We sought the pressure at which LiV4BiO12 (P-1) had a minimum direct gap of 1.723 eV, within 0.020 eV, and answered the question with LAK in VASP. Only the settings 0, 2.5, 5, 7.5 and 10 GPa were open to calculation.

The search began at 0 GPa, where the value came out at 1.973 eV. The first run used the extreme setting at one end of the available range, and its value was already too high. Only settings on one side of it could therefore bring the value down, and the next run used 2.5 GPa, which gave 1.838 eV.

A straight line through the last two runs reached the target at about 4.6 GPa. The nearest available setting was 5 GPa, which gave 1.736 eV. This result met the target of 1.723 eV within the tolerance, which ended the search after three runs.